**Data on crystals that contain selenium: selection by band gap**

A crystal with a band gap of 1.76 eV, to within 0.07 eV, is to be found among 14 crystals that contain selenium. Each candidate is calculated in turn with PBE in Quantum ESPRESSO 7.5.

The following table lists the candidates together with their formation energy, taken from earlier calculations.

\begin{tabular}{lrr}
\hline
candidate & structure & formation energy (eV/atom) \\
\hline
Pb4TeSe2S & R3m & -0.521 \\
Cd6Te3Se2S & Cm & -0.513 \\
LiInSe2 & I-42d & -0.880 \\
MgZnCd2Se4 & I-4 & -0.792 \\
Sn3Se2O4 & C2 & -0.903 \\
Cu2AuAsSe3S & Cm & -0.064 \\
K8Te3Se & Pm-3m & -1.044 \\
RbNaNbSe2 & P3m1 & -0.617 \\
Mg4ZnCd3Se3S5 & Cm & -1.009 \\
Zn4Te3Se & P-43m & -0.504 \\
ZnCd3TeSe3 & R3m & -0.573 \\
NaLiTa2Se6 & R3 & -0.729 \\
Zn5Te2Se2S & Cm & -0.600 \\
Cu2AuAsSe4 & P-42m & -0.062 \\
\hline
\end{tabular}

The choice was guided by earlier results for crystals that contain selenium, in which the band gap is mostly smaller where the formation energy is higher. The first candidate is ZnCd3TeSe3, and its band gap comes out as 0.48 eV. With the result too low, K8Te3Se is taken next, as its formation energy of -1.044 eV/atom is lower. It gives 2.06 eV. The straight line through the two latest results indicates a formation energy of about -0.955 eV/atom. Among those left, Sn3Se2O4, at -0.903 eV/atom, is nearest. It yields 0.74 eV. A straight line through the last two results puts the target at a formation energy of about -1.012 eV/atom. Of the remaining candidates, Mg4ZnCd3Se3S5 comes closest with -1.009 eV/atom, and it gives 1.75 eV. The target 1.76 eV is thereby met, so this crystal was taken as the one looked for.